The aim is to find the biaxial strain in the (001) plane at which the volume per atom of FeCo5Pt6 (Cmmm) reaches 14.21 Å³, to within 0.04 Å³. This is answered with MACE-MPA-0 calculations in MACE. Only the settings -1.5, 0, +1.5 and +3 % are available for these runs.

The search begins at 0 %, where the value is 13.63 Å³. It is known that stretching a crystal usually gives it more volume. With the present value too low, the search therefore moves to +3 %, which returns 14.21 Å³. This falls within tolerance, so the search is complete after two runs.